**Finding the strain along [010] under uniaxial stress at which Mn2CuBiSe4 (Cm) reaches a target transverse strain**

The question: at which strain along [010] under uniaxial stress does the transverse strain of Mn2CuBiSe4 (Cm) reach 0.39 %, within 0.07 %? We answer it with PBEsol calculations in GPAW. Only -2, -1, +1 and +2 % can be used as settings.

First run: -2 %. Result: 0.70 %. We try +1 % next, because the value is too high and a crystal that is stretched in one direction usually shrinks across it. The run gives -0.35 %.

A straight line through the last two runs reaches the target at about -1.1 %. The nearest available setting is -1 %. It gives 0.35 %. That is close enough to 0.39 %. We stop here.